Which biaxial strain in the (111) plane gives ZrPdSn (half-Heusler) a density of 7.91 g/cm³, within 0.01 g/cm³? Runs with MACE-MPA-0 in MACE settle the question. Calculations are available only at the following settings: -1.5, -0.75, 0, +0.75 and +1.5 %.

The first run, at 0 %, gives 8.05 g/cm³. Because stretching a crystal usually lowers its density and the value so far is too high, +0.75 % is the setting to try next. It gives 7.98 g/cm³. A straight line through the last two runs reaches the target at about +1.50 %. The nearest available setting, +1.5 %, gives 7.91 g/cm³. The target of 7.91 g/cm³ is thus met within the tolerance, and the search stops here.